The task is to find, among 10 crystals that contain zinc, one whose longitudinal speed of sound is 4.9 km/s to within 0.1 km/s. Each candidate is calculated in turn with PBEsol in GPAW. The table below lists the candidates with their mean atomic mass, which is already known.

```
candidate,structure,mean atomic mass (u)
ZnSiO3,R-3c,28.3
ZnCd2S3,Imm2,64.4
TiZn3,Cu3Au type,61.0
HfZn3,Cu3Au type,93.7
ZrZn3,Cu3Au type,71.8
MgZnHF3,Cmcm,24.6
ZnPd2Bi,Heusler,121.8
V2ZnCdO7,C2,35.6
MgZnSeS,P3m1,50.2
Ti2ZnSi,Pmmm,47.3
```

We can be guided by a trend seen before in crystals that contain zinc: those with a higher mean atomic mass mostly have a lower longitudinal speed of sound. For the first candidate, HfZn3, we obtain a longitudinal speed of sound of 4.3 km/s. We are below the target, so we move to ZrZn3, with a lower mean atomic mass of 71.8 u. Its result is 4.9 km/s. Since this crystal meets the target, the search is finished after two runs.